### What biaxial strain in the (001) plane gives HfTi2NbSi8 (Amm2) the wanted mean nearest-neighbour distance

For HfTi2NbSi8 (Amm2) I look for the biaxial strain in the (001) plane that brings the mean nearest-neighbour distance to 2.5632 Å, give or take 0.0040 Å, using PBEsol in VASP. The settings available to me are 0, +1.5, +3 and +4.5 %, and no others.

Run 1, at 0 %, gives 2.5094 Å. The value so far is too low. Since stretching a crystal usually moves its atoms apart, I moved to +3 %, which gives 2.5650 Å. Close enough to 2.5632 Å. I stop the search after two runs. By interpolation between runs, I put the exact crossing of 2.5632 Å at about +2.90 %.